Among 15 crystals of four elements, the one with a minimum direct gap of 1.649 eV is to be found, to within 0.100 eV. The candidates are calculated one at a time in VASP 6.6.1 with LAK. Before these calculations, the crystal structures had been relaxed with HSE06.

Before the search is started, the mean atomic mass is known for every candidate, as shown below.

| candidate | structure | mean atomic mass (u) |
|---|---|---|
| Cd4HgTe4Se | R3m | 124.0 |
| AlCdNO | Pmc2_1 | 42.3 |
| Ba3Zr2TiO9 | P-3m1 | 52.4 |
| Sr2HfTiO6 | I4/m | 49.8 |
| Al4GaAsP4 | Cm | 37.6 |
| HfCd4SiO8 | P2/m | 56.0 |
| AlHgNO | Pmma | 64.4 |
| Sc3In3WO12 | R3 | 45.0 |
| Sc3Ga3WO12 | R3 | 37.9 |
| MgSn2Pb2Se5 | Imm2 | 107.1 |
| InCuSi2O6 | R3 | 33.1 |
| MgZn3Cd2S6 | P31m | 53.1 |
| ZnHg2PbTe4 | R3m | 148.0 |
| SnPb4TeSe4 | R3m | 139.1 |
| MgHg2PbTe4 | R3m | 142.9 |

In earlier results for crystals of four elements, crystals with a higher mean atomic mass mostly showed a smaller minimum direct gap. Candidates are therefore picked with this trend in mind. The calculation is first made for Sc3In3WO12, giving 3.631 eV. The result lies above the target. For this reason MgSn2Pb2Se5 is taken next, as its mean atomic mass is higher (107.1 u). A value of 0.723 eV is obtained. This result is too low, so a crystal with a lower mean atomic mass is chosen next: AlHgNO, whose mean atomic mass is 64.4 u. It gives 2.369 eV. The search ends without a match. From the results obtained so far and the rule used to guide the search, the wanted crystal is expected to have a mean atomic mass between 64.4 u and 107.1 u, but none of the untried candidates falls in that range. The closest result, 2.369 eV, was obtained for AlHgNO.